## Minimum direct gap across crystals of space group R3m: looking for a match to the target

This entry follows a search among 13 crystals of space group R3m for a minimum direct gap of 2.8 eV, to within 0.1 eV. Each candidate was calculated in turn with rSCAN in GPAW. Structures were relaxed with PBE+D3(BJ) first, and the properties were then calculated on those fixed structures with a different method.

The candidates are listed below together with their mean atomic mass, which was already available.

```
candidate,mean atomic mass (u)
MoTeSe,100.84
Mg2AsI,62.61
Ga2SeS,62.62
InTe,121.21
MoSeS,68.99
MoS2,53.36
Al2SeS,41.25
WS2,82.65
InSe,96.90
In2SeS,85.17
WSeS,98.29
Zn2AsI,83.15
InS,73.44
```

For crystals of space group R3m, previous calculations suggest a simple rule: where the mean atomic mass is higher, the minimum direct gap is mostly smaller. The next candidate is picked accordingly. The search begins with MoS2, which gives 1.8 eV. The value falls short, which points to a crystal with a lower mean atomic mass. Next is Al2SeS (41.25 u), giving 2.8 eV. So this is the crystal we were after, and no further candidates need checking.